# Reaching a chosen uniaxial stress in Si (R-3) by adjusting strain along [0001] under uniaxial stress

Calculations with PET-OMAD-S in UPET are used to determine the strain along [0001] under uniaxial stress at which the uniaxial stress of Si (R-3) comes to 1.5 GPa, within a tolerance of 0.1 GPa. For this question we are restricted to runs at -1, -0.5, +0.5 and +1 %.

Starting at −1 %, we obtain −0.8 GPa. The result up to this point is too low. It is known that more stretching needs more tensile stress, so the setting has to be shifted accordingly, and with +0.5 % the calculation gives 0.8 GPa. A linear estimate from the last two runs places the target at roughly +1.16 %, so the next run is at the nearest available setting, +1 %. It gives 1.5 GPa. The run at +1 % gives 1.5 GPa, which meets the target of 1.5 GPa. In total, three runs were needed.